**Finding the share of As replaced by P at which GaInAs2 (P-4m2) reaches a target lattice parameter a**

To locate the share of As replaced by P at which GaInAs2 (P-4m2) attains a lattice parameter a of 4.041 Å within 0.008 Å, we performed PBEsol calculations in VASP at several settings. Within the present set of calculations, the setting can take only the values 0, 25, 50, 75 and 100 %, and values in between are not accessible.

At 75 %, the starting point of the search, the result is 4.026 Å. Because the value is too low and the direction of the change is not yet known, a second calculation is carried out at 25 %, giving 4.104 Å. Since the results at 25 % and 75 % bracket the target, we continue at 50 %, which lies between them, and obtain 4.066 Å. Between the neighbouring settings 50 % and 75 % the result passes the target of 4.041 Å, but neither lies within the tolerance, so no setting is found. The nearest is 75 %, which gives 4.026 Å. A linear interpolation between the two results reaches the target at roughly 66 %.